**A target mean nearest-neighbour distance among crystals of three elements**

Among 11 crystals of three elements, which reaches a mean nearest-neighbour distance of 2.8227 Å to within 0.0700 Å? Calculations with VASP 6.6.1 at the r2SCAN+D4 level, one crystal at a time, decide it. Listed below is the mean atomic mass of each candidate, already known:

| candidate | mean atomic mass (u) |
|---|---|
| NaHO (Pbcm) | 13 |
| LaAlO3 (cubic perovskite) | 43 |
| GaBN2 (P-4m2) | 27 |
| ZnSCl (P2_1/m) | 44 |
| MgHgO2 (P3m1) | 64 |
| SiTeS (Ima2) | 63 |
| BPO4 (I-4) | 18 |
| Ga2InP3 (P6_3mc) | 58 |
| K4BrCl3 (Im-3m) | 43 |
| Si2SeS3 (P-3m1) | 39 |
| K4ICl3 (Pm-3m) | 49 |

For crystals of three elements, earlier results mostly pair a higher mean atomic mass with a larger mean nearest-neighbour distance, and this guides the search. We start with K4ICl3, which gives 3.2621 Å. Above the target, hence GaBN2 next, whose mean atomic mass of 27 u is lower. Result: 1.7056 Å. Since the value is too low, we pick ZnSCl with its higher mean atomic mass (44 u) and obtain 2.3849 Å. No untried candidate has a mean atomic mass between 44 u and 49 u, the range indicated by the results and the search rule. The search therefore ends after three runs without a match, with ZnSCl closest at 2.3849 Å.